Finding the biaxial strain in the (111) plane that gives SrTiO3 (cubic perovskite) a target density

Our aim is a density of 5.36 g/cm³ for SrTiO3 (cubic perovskite), within 0.01 g/cm³. The setting to vary is the biaxial strain in the (111) plane, and each run is a PET-OMAD-S calculation in UPET. Runs can be done at -3, -2, -1 and 0 %, but not at any setting in between or beyond.

Our starting point is 0 %, which gives 5.18 g/cm³. The current result is too low. Given that stretching a crystal usually lowers its density, the setting -1 % is the sensible next step, and it yields 5.25 g/cm³. From a straight line through the two latest results, the target should be reached at about -2.6 %. Running at -3 %, the nearest option, gives 5.39 g/cm³. Since the results at -3 % and -1 % bracket the target, we try -2 %, which lies between them, and get 5.32 g/cm³. None of the available settings works. The target of 5.36 g/cm³ falls between the results for the neighbours -3 % and -2 %, and both miss by more than the tolerance. Of the two, -3 % comes closest with 5.39 g/cm³. A straight line between the results suggests about -2.6 %.